# Finding the thickness of a film with (11-20) faces that gives Ga3InSb4 (R3m) a target mean nearest-neighbour distance

The aim here is to find the thickness of a film with (11-20) faces at which Ga3InSb4 (R3m) has a mean nearest-neighbour distance of 2.6649 Å, within 0.0001 Å, using PET-MAD-S 1.6 calculations in UPET 0.3.1. Calculations can be carried out only at 4.5, 6.7, 8.9 and 11.2 Å, so any answer is restricted to these settings.

At 11.2 Å, the initial run yields 2.6654 Å.

The first run used a setting at the end of the available range, and its result was too high. Only settings on one side therefore remain, and the next to try is 6.7 Å, which gives 2.6649 Å.

This meets the target of 2.6649 Å within the tolerance, which concludes the search.